Adjusting the pressure to reach a target volume per atom in ScInSi2O7 (C2)

The task was to determine the pressure that brings the volume per atom of ScInSi2O7 (C2) to 11.0 Å³ within 0.1 Å³. I used PBEsol in GPAW for this. Only the settings 0, 3, 6 and 12 GPa can be run, and no values in between.

I began at 0 GPa, which gave 11.8 Å³. With the result too high, I relied on the fact that pressure lowers the volume per atom. That points towards 6 GPa, which gave 11.4 Å³. On a straight line through the two latest runs, the target falls at about 12.0 GPa. The run at 12 GPa, the closest available, gave 11.0 Å³. With this result the target is met within the tolerance, after three runs.